### Search over biaxial strain in the (0001) plane for a set density in Si3GeC4 (P3m1)

LDA calculations in GPAW are used to find the biaxial strain in the (0001) plane that gives Si3GeC4 (P3m1) a density of 4.05 g/cm³. A result within 0.01 g/cm³ counts as a match. The choice of setting is limited to -1.5, -1, -0.5 and 0 %.

At 0 %, the first result is 4.02 g/cm³. The last result was too low. The choice of the next setting follows from the fact that stretching a crystal usually lowers its density. That setting is −1 %. It yields 4.09 g/cm³. A straight line through the last two runs reaches the target at about −0.43 %. The nearest available setting is −0.5 %. It gives 4.06 g/cm³. This lies close enough to the target of 4.05 g/cm³. The search stops after three runs.

The complete set of runs is tabulated here in sequence.

| strain (%) | density (g/cm³) |
|---|---|
| 0 | 4.02 |
| −1 | 4.09 |
| −0.5 | 4.06 |